Using PBEsol in the unnamed code, we calculate the electronic permittivity of 12 crystals with the rock-salt structure one after another until one reaches 6.560 within 0.100. The following table gives the minimum direct gap of each candidate as obtained in earlier calculations.

```
candidate,minimum direct gap (eV)
BaO,1.84
LiBr,4.99
TlBr,1.83
NaCl,5.01
NaBr,4.07
BaSe,2.03
LiCl,6.35
BaS,2.13
MgS,3.69
LiF,9.05
TlI,1.77
KH,3.25
```

Among crystals with the rock-salt structure, a larger minimum direct gap mostly goes with a lower electronic permittivity in earlier results. We use this trend to choose the next candidate.

Starting with MgS, we find an electronic permittivity of 5.529. To bring the value up, we select BaS, whose minimum direct gap of 2.13 eV is smaller, and obtain 4.989. For BaS, the value departs from the target instead of approaching it, so minimum direct gap only partly guides the choice. We proceed with further candidates. Since the result is too low, the next candidate has a smaller minimum direct gap. For TlI (1.77 eV), we obtain 6.575. This crystal meets the requirement, and no further candidates need checking.